Search for a specified longitudinal speed of sound in crystals that contain niobium

Which of 13 crystals that contain niobium has a longitudinal speed of sound of 6.54 km/s, within 0.10 km/s? We answer this by calculating the longitudinal speed of sound of one candidate after another with PET-OMat-S in UPET 0.3.1. For each candidate, the mean nearest-neighbour distance from earlier calculations is given below.

| candidate | mean nearest-neighbour distance (Å) |
|---|---|
| NbCu3Se4 (I-42m) | 2.432 |
| ZrTi3NbN5 (I4mm) | 2.118 |
| NbAl2Ru3 (P-3m1) | 2.628 |
| TiNbCo4 (Pmma) | 2.481 |
| NbW4 (Fmmm) | 2.751 |
| NbVAs4 (Cm) | 2.593 |
| ZrNb2CN2 (I4/mmm) | 2.210 |
| NbVIr2O8 (Pmmm) | 1.996 |
| Nb4C3N2 (C2/m) | 2.103 |
| Nb8Ni2SiSb (P422) | 2.597 |
| Nb3IrSi4 (Pm) | 2.528 |
| ZrNbN2 (P-3m1) | 2.284 |
| HfNb3Mo2C3 (P3m1) | 2.175 |

Earlier results for crystals that contain niobium show that those with a larger mean nearest-neighbour distance mostly have a lower longitudinal speed of sound. This guides the choice of candidates.

The calculation begins with TiNbCo4 and yields 6.32 km/s. To raise the result, we select NbCu3Se4, with a smaller mean nearest-neighbour distance of 2.432 Å. Its value is 3.88 km/s. Against the rule of thumb, NbCu3Se4 leads away from the target, indicating that the mean nearest-neighbour distance alone does not decide the result. We continue the search. Since the result falls short of the target, the next candidate has a smaller mean nearest-neighbour distance. This is NbVIr2O8 (1.996 Å), which gives 6.48 km/s. This crystal meets the target, and no further candidates are examined.